Which pressure gives HfSiC2 (R3m) a lattice parameter c of 16.648 Å, within 0.010 Å? This is found by calculation, with PET-OMat-S+D3(BJ) in UPET. The choice is restricted to 0, 3, 6 and 9 GPa.

Starting at 0 GPa, the value comes out at 16.747 Å. So far the result is too high. It is known that pressure usually shortens the lattice parameters. The search therefore moves to 6 GPa, which gives 16.604 Å. A straight line through the last two runs reaches the target at about 4.2 GPa. The nearest available setting, 3 GPa, gives 16.673 Å. The search ends without a match. 3 GPa and 6 GPa are neighbours among the available settings, and their results bracket 16.648 Å, yet both fall outside the tolerance. The closer one is 3 GPa, with 16.673 Å. Linear interpolation puts the target at about 4.1 GPa.